The task is to find which of 10 crystals that contain sulfur has an effective electron mass of 0.41 mₑ, within 0.02 mₑ. The effective electron mass is calculated for one candidate at a time with rev-vdW-DF2 in VASP.

The following table lists the minimum direct gap for each candidate, taken from earlier calculations.

| candidate | structure | minimum direct gap (eV) |
|---|---|---|
| ZnGeCS | Pmm2 | 0.74 |
| ZrHf2S6 | P-3m1 | 1.49 |
| PbS | rock salt | 0.39 |
| P8Se11S | P1 | 1.64 |
| ScGeBi3S7 | P3m1 | 0.89 |
| PtSnS4 | P-3m1 | 1.31 |
| B2S3 | R-3c | 1.21 |
| SiS2 | CdI2 type | 1.94 |
| Mg2Ga2Te2S3 | P-3m1 | 1.77 |
| CdPbSeS | R3m | 1.23 |

The choice of candidate follows a trend from earlier results for crystals that contain sulfur: where the minimum direct gap is larger, the effective electron mass is mostly larger as well. For B2S3, the first candidate, the result is 0.35 mₑ. The result is too low, so the next candidate has a larger minimum direct gap: PtSnS4, with 1.31 eV. It gives 0.42 mₑ. This crystal meets the target of 0.41 mₑ, found after two runs.